Using PBE in VASP, the density is calculated for one candidate after another, in order to find which of 8 crystals that contain sulfur reaches 2.7 g/cm³ within 0.1 g/cm³.

The table below lists the mean atomic mass of each candidate, which is already known.

| candidate | structure | mean atomic mass (u) |
|---|---|---|
| BiS4 | P4/mmm | 67 |
| Nb2Sn2S | P-3m1 | 91 |
| CaS | I4/mmm | 36 |
| V3MoS8 | P-6m2 | 42 |
| Al3S4I | P-43m | 42 |
| ZrHfS3 | R3m | 73 |
| ScGa5S | Immm | 61 |
| As5S | F-43m | 68 |

The choice is guided by earlier results for crystals that contain sulfur: where the mean atomic mass is higher, the density is mostly higher as well.

Starting with V3MoS8, the calculated density is 3.5 g/cm³.

The result lies above the target. The next choice is therefore CaS, whose mean atomic mass of 36 u is lower. Its result is 2.7 g/cm³.

As this agrees with the target value of 2.7 g/cm³ within the tolerance, this crystal is the one sought.